### Adjusting pressure to reach a target volume per atom in SrO (rock salt)

The question is: what pressure brings the volume per atom of SrO (rock salt) to 15.5 Å³, to within 0.1 Å³? The calculations use PBEsol in Quantum ESPRESSO. The available settings are 0, 3, 6, 9 and 12 GPa. Values between them cannot be run.

We start at 0 GPa. The result is 16.8 Å³.

The next run uses 3 GPa and gives 16.3 Å³. This choice follows from two facts: the value so far is too high, and pressure lowers the volume per atom.

A straight line through the last two runs reaches the target at about 7.8 GPa. The nearest available setting is 9 GPa, and it gives 15.5 Å³.

The result meets the target of 15.5 Å³ within the tolerance. The search stops here.